Setting the biaxial strain in the (11-20) plane for a target mean nearest-neighbour distance in SiO2 (P6_222)

For SiO2 (P6_222), the goal is a mean nearest-neighbour distance of 1.6278 Å, with a tolerance of 0.0008 Å. The setting to vary is the biaxial strain in the (11-20) plane, and each run is a PBE calculation in GPAW. The available runs cover -2, -1, 0, +1 and +2 % and nothing in between.

The search opens at -2 %, where the result is 1.6243 Å.

So far the result is too low, and stretching a crystal usually moves its atoms apart. That points the search toward -1 %, where the value becomes 1.6281 Å.

This lies close enough to the target to end the search.